Our goal is a formation energy of −3.38 eV/atom, within 0.10 eV/atom, among 14 crystals that contain niobium. We compute the formation energy of one candidate after another with r2SCAN in the unnamed plane-wave code. Previous calculations supply the volume per atom for all candidates, which the table shows.

| candidate | structure | volume per atom (Å³) |
|---|---|---|
| NbSbO4 | Cmmm | 13.4 |
| Y2HfNbO7 | Cm | 13.5 |
| Nb6CoRh | P-4m2 | 16.6 |
| Nb2SiC | P-6m2 | 13.9 |
| HfTi2NbO8 | Cmmm | 11.4 |
| BaSrNbAlO6 | I4/mmm | 12.5 |
| ZrTiNb2B8 | Cmmm | 9.3 |
| YNbBe2SiGe | P3m1 | 15.2 |
| Nb6AlSiC4 | P-6m2 | 13.2 |
| Nb5VAs2 | P-4m2 | 16.3 |
| TiNbCN | C2/m | 10.4 |
| LiNbO3 | C2/c | 12.0 |
| Ba2NbBiO6 | P4/mmm | 15.8 |
| Sc2TaNbO8 | I-4 | 10.9 |

Earlier results for crystals that contain niobium show that those with a larger volume per atom mostly have a higher formation energy. We use this to guide the choice.

First we calculate HfTi2NbO8, which gives a formation energy of −3.27 eV/atom. Since the value lies above the target, we move to a smaller volume per atom and take Sc2TaNbO8, at 10.9 Å³. It yields −3.38 eV/atom. The result lies within the tolerance of the target, which makes this the crystal we seek.